Target: a volume per atom of 34.381 Å³ for AgInTe2 (R3m), within 0.040 Å³. Variable: biaxial strain in the (11-20) plane. Method: PET-MAD-S 1.6 in UPET. Runs are available only at -0.8, 0, +0.8 and +1.6 %.

Starting at 0 %, the calculation gives 34.122 Å³.
The value is too low. Since stretching a crystal usually gives it more volume, the next setting is +1.6 %, which gives 34.660 Å³.
The last two runs, joined by a straight line, put the target near +0.77 %. The run at +0.8 %, the closest setting available, gives 34.399 Å³.
The target is 34.381 Å³, and this result is within tolerance. The search ends after three runs.